## The band gap of BaTiO3 (R3m) as a function of strain along [0001] under uniaxial stress: work so far

The question for BaTiO3 (R3m) is at which strain along [0001] under uniaxial stress its band gap reaches 3.010 eV, within 0.010 eV. We answer it with r2SCAN calculations in Quantum ESPRESSO. Before these calculations, the structures had already been relaxed with PBE. The calculations can be done at -2, -1, 0, +1 and +2 % and at no other settings.

The search begins at +2 %, with a result of 3.221 eV. The first run already used the setting at the end of the range, and its value came out too high. Only settings on one side remain, so the next run used +1 %, which gave 3.151 eV.

A linear estimate from the two most recent runs gives about -1.0 %. The nearest available setting is -1 %, which yields 3.006 eV. That meets the target of 3.010 eV within the tolerance, which ends the search after three runs.